Which of the crystals of three elements comes closest to the target elastic constant C13

Using PBEsol in VASP, we searched among 12 crystals of three elements for one whose elastic constant C13 is 152 GPa, allowing a deviation of 6 GPa, and calculated the candidates one by one. Earlier calculations have already given the volume per atom for every candidate, and these values are collected in the following table.

```
candidate          volume per atom (Å³)
Ca3SeS2 (P-3m1)                  23.365
MgZn2S3 (P3m1)                   20.281
TiAlN2 (P-4m2)                   11.259
ZnSnO2 (I4mm)                    15.934
SrPH (R3m)                       20.020
AlCu2Mo3 (P4/mmm)                13.890
Ti2PtSi2 (P4/mbm)                14.485
In2CoNi (P4/mmm)                 14.778
Ti2AlW (P4/mmm)                  15.764
Al6MoO12 (R-3)                    9.060
NbTeF2 (P4/mmm)                  21.978
Mg2Pt3O8 (R-3m)                  11.713
```

Among crystals of three elements, a larger volume per atom has generally gone together with a lower elastic constant C13 in earlier results, so the search was steered accordingly.

For Ca3SeS2, the first candidate, the elastic constant C13 turned out to be 37 GPa. As that fell short of the target, Ti2PtSi2 followed, a crystal with a smaller volume per atom (14.485 Å³), and it gave 125 GPa. A straight line through the last two results puts the target at a volume per atom of about 11.760 Å³. Of the remaining candidates, Mg2Pt3O8 comes nearest with 11.713 Å³, and it gave 86 GPa. Contrary to the trend we had relied on, Mg2Pt3O8 moved the result away from the target, which tells us that more than the volume per atom is at work. We went on with the search. Since the value lay below the target, the next candidate was Al6MoO12, which has a smaller volume per atom of 9.060 Å³, and its calculation returned 164 GPa. Since the value lay above the target, the next candidate was TiAlN2, which has a larger volume per atom of 11.259 Å³, and its calculation returned 156 GPa. That matches the target of 152 GPa, and the search was complete.